Going through crystals of four elements for one with the wanted shear modulus

Goal: find which of 11 crystals of four elements has a shear modulus of 89 GPa, within 3 GPa. We calculate the shear modulus one candidate at a time with PET-MAD-S 1.6 in UPET. Earlier calculations give the mean nearest-neighbour distance for all candidates, collected in this table.

| candidate | mean nearest-neighbour distance (Å) |
|---|---|
| Cd3TeSeS (Cm) | 2.618 |
| Cu2HgGeTe4 (Ama2) | 2.595 |
| Cu2AuPdSn4 (P2/m) | 2.672 |
| SrTl2PbI6 (C2/m) | 3.298 |
| KLi2BN2 (I4/mmm) | 1.856 |
| MgCd2HgSe4 (Cm) | 2.617 |
| Hf2NbVN4 (P-6m2) | 2.182 |
| MgIn4CuS8 (F-43m) | 2.458 |
| ZrHf3Si2N2 (Pm) | 2.351 |
| Rb2CuBiCl6 (P4/mmm) | 2.740 |
| AlCuAgPd (F-43m) | 2.646 |

For crystals of four elements, past results show mean nearest-neighbour distance and shear modulus mostly moving in opposite directions: a larger mean nearest-neighbour distance, a lower shear modulus. That steers the search. Run 1 is MgCd2HgSe4, and the shear modulus comes out as 16 GPa. That falls short. Trying a smaller mean nearest-neighbour distance with Hf2NbVN4 (2.182 Å) gives 183 GPa. Linear estimate: a mean nearest-neighbour distance of about 2.427 Å. The nearest remaining candidate is MgIn4CuS8 at 2.458 Å, which gives 24 GPa. From a straight line through the last two results, we'd want a mean nearest-neighbour distance near 2.345 Å. ZrHf3Si2N2 comes nearest (2.351 Å) and gives 87 GPa. This is the crystal we were looking for, found after four runs.